Problem: at which biaxial strain in the (001) plane does the density of In2BiSbTe6 (R3m) reach 7.154 g/cm³, within 0.010 g/cm³? Calculations with SevenNet-0+D3(BJ) in SevenNet 0.13.0 answer this. Results can be obtained for -2, -1, 0, +1 and +2 %, and for no other settings.

To begin, 0 % is tried, giving 7.052 g/cm³. Here the value is too low. It is known that stretching a crystal usually lowers its density, so −2 % is chosen next. The run gives 7.155 g/cm³. Here the result meets the target of 7.154 g/cm³ within the tolerance, and the search is finished.